I have 9 crystals of two elements to choose from, and I want one with a minimum direct gap of 1.74 eV within 0.06 eV. I compute the minimum direct gap for one candidate at a time, with LDA in Elk 10.4.9. All structures were relaxed beforehand with r2SCAN+rVV10, and I kept them fixed for the calculations reported here.

The candidates are listed below with their known values of mean atomic mass.

| candidate | mean atomic mass (u) |
|---|---|
| Se2C (Pa-3) | 57 |
| WTe2 (P6_3/mmc) | 146 |
| MgS (Cmcm) | 28 |
| WSe2 (P6_3/mmc) | 114 |
| GaN (P6_3/mmc) | 42 |
| CS2 (rutile) | 25 |
| BN (P-6m2) | 12 |
| WS2 (P6_3/mmc) | 83 |
| MoSe2 (P6_3/mmc) | 85 |

I used a trend from earlier results for crystals of two elements. Those with a higher mean atomic mass mostly have a smaller minimum direct gap. The first candidate is WTe2, with a minimum direct gap of 0.95 eV. Since the result is too low, I moved to MoSe2, whose mean atomic mass is lower at 85 u. The result is 1.39 eV. A straight line through the last two results puts the target at a mean atomic mass of about 36 u. Of the remaining candidates, GaN comes nearest (42 u), and it gives 1.71 eV. This crystal is the one that matches the target of 1.74 eV, so the search is complete.